A crystal with a given surface energy among films with (001) faces that contain platinum

Calculations with MEAM in LAMMPS are run on 11 films with (001) faces that contain platinum, one after the other, until one has a surface energy of 2.505 J/m² within 0.050 J/m².

The table below lists the mean nearest-neighbour distance of each candidate from earlier calculations.

```
candidate    crystal structure    film  mean nearest-neighbour distance (Å)
Pt2Mo(001)                Immm  16.5 Å                                2.711
NiPt3(001)                C2/c   6.6 Å                                2.652
Cu5Pt(001)                P2/m   6.2 Å                                2.549
CoPt(001)                 C2/m   8.8 Å                                2.559
AlPt(001)                P2_13   9.8 Å                                2.498
Ni2Pt(001)                Immm  15.5 Å                                2.526
Ni3Pt2(001)               C2/m  12.6 Å                                2.514
Cu2Pt(001)                Immm  11.9 Å                                2.548
PtMo(001)                 Pmma  19.6 Å                                2.724
Ni3Pt(001)                C2/c   7.3 Å                                2.489
VPt2(001)                 Immm  12.6 Å                                2.686
```

The choice is guided by earlier results for films with (001) faces that contain platinum. In these, the surface energy is mostly higher where the mean nearest-neighbour distance is larger.

Ni3Pt2(001) is calculated first. The surface energy is 2.041 J/m². The value is below the target, so we pick a larger mean nearest-neighbour distance. CoPt(001) has 2.559 Å and gives 2.473 J/m². This is the crystal sought. The search ends after two runs.